The question is which of 15 films that contain magnesium has an ionisation energy of 6.017 eV, within 0.060 eV. The ionisation energy is calculated for one candidate at a time with LDA in VASP.

From earlier calculations, the band gap of each candidate is already known:

```
candidate         crystal structure                     film  band gap (eV)
Mg4ZnO5(001)                   Immm                   22.1 Å            2.0
MgGeN2(100)                  Pna2_1                    5.5 Å            1.5
Mg3Cd2O5(110)                     –   8 Å, Cd at the surface            0.9
MgTe(10-10)                wurtzite                   11.9 Å            2.4
MgSe(001)                 rock salt                   13.6 Å            1.7
Mg3ZnO4(11-20)                 P3m1                    8.0 Å            2.3
Mg4Se3S(11-20)                  R3m                    8.2 Å            2.8
MgS(10-10)                   P6_3mc                    3.4 Å            3.4
Mg2Ge(110)             antifluorite                   13.5 Å            0.4
Mg3ZnS4(110)                 P4/mmm                    7.6 Å            1.2
MgCd2Sn3O9(0001)                  –  15 Å, Mg at the surface            1.7
Mg4CdO5(010)                   Immm                    6.5 Å            2.3
MgZn2SeS2(010)                    –  12 Å, Se at the surface            2.1
MgGaInO4(11-20)                 R3m                    8.3 Å            1.9
Mg2ZnCdO4(11-20)               P3m1                    8.2 Å            1.6
```

For films that contain magnesium, earlier results show that those with a larger band gap mostly have a higher ionisation energy. That helps decide which candidate to try next.

Starting with Mg3ZnS4(110), the calculated ionisation energy is 5.350 eV.

That falls short, so the next candidate is Mg4ZnO5(001), with a larger band gap of 2.0 eV. Its result is 4.888 eV.

For Mg4ZnO5(001) the result moved away from the target, which shows that the band gap alone is not a reliable guide. Since the result is too low, I moved to a crystal with a larger band gap, namely MgS(10-10) (3.4 eV), which gives 6.340 eV.

Fitting a straight line to the last two results suggests a band gap of about 3.1 eV. Among the remaining candidates, Mg4Se3S(11-20) (2.8 eV) is nearest, and it gives 6.482 eV.

Mg4Se3S(11-20) does not follow the rule of thumb: its result is further from the target. So other factors besides the band gap play a role. Since the result is too high, I moved to a crystal with a smaller band gap, namely Mg3ZnO4(11-20) (2.3 eV), which gives 5.641 eV.

From a straight line through the two most recent results, the target should sit at a band gap of about 2.5 eV. The best match left is MgTe(10-10) at 2.4 eV, giving 6.008 eV.

This crystal matches the target within tolerance, which ends the search.